Here is our question. Which of 14 crystals of space group R-3m has a band gap of 4.28 eV, within 0.20 eV? We calculate the band gap for one candidate at a time, using HISS in the unnamed code. The crystal structures were relaxed before these calculations. This was done with another method, r2SCAN.

The mean atomic mass does not need to be calculated. The table below gives it for every candidate.

| candidate | mean atomic mass (u) |
|---|---|
| MgGa3Ni4 | 59 |
| SiSn | 73 |
| Ru | 101 |
| BaCoF6 | 39 |
| Ba3Nb2O8 | 56 |
| Mg2GaIn3O8 | 42 |
| Sc3S2 | 40 |
| SiGe | 50 |
| CdCN2 | 38 |
| GaCuO2 | 41 |
| AlAgO2 | 42 |
| GaSb | 96 |
| Ta6Al7 | 98 |
| GaIn3Cd2O8 | 55 |

Earlier work on crystals of space group R-3m gives us a hint. If the mean atomic mass is higher, the band gap is mostly smaller. We follow this hint when choosing.

Let us begin with GaIn3Cd2O8. Its band gap is 3.52 eV.

This falls short of the target. Next we look for a lower mean atomic mass. We take SiGe, whose mean atomic mass is 50 u. It yields 1.19 eV.

The result for SiGe is a surprise. It lies further from the target, although the mean atomic mass suggested otherwise. The mean atomic mass is not the only factor. The search continues. To bring the value up toward the target, we take CdCN2, with a lower mean atomic mass of 38 u. Its result is 4.26 eV.

That is a match. The crystal meets the target of 4.28 eV, and the search ends after three runs.